The task is to find the strain along [11-20] under uniaxial stress giving Ga2In3P5 (R3m) a volume per atom of 23.084 Å³, to within 0.020 Å³. Runs are done with PBEsol in VASP. Only the settings -1.5, -0.75, 0, +0.75 and +1.5 % are available for runs.

At 0 %, the first run gives 23.247 Å³. So far the result is too high, and stretching a crystal usually gives it more volume. The search therefore moves to -1.5 %, giving 23.075 Å³.

That lies within tolerance of the target of 23.084 Å³. The search ends after two runs. Between the runs, linear interpolation places exactly 23.084 Å³ at about -1.422 %.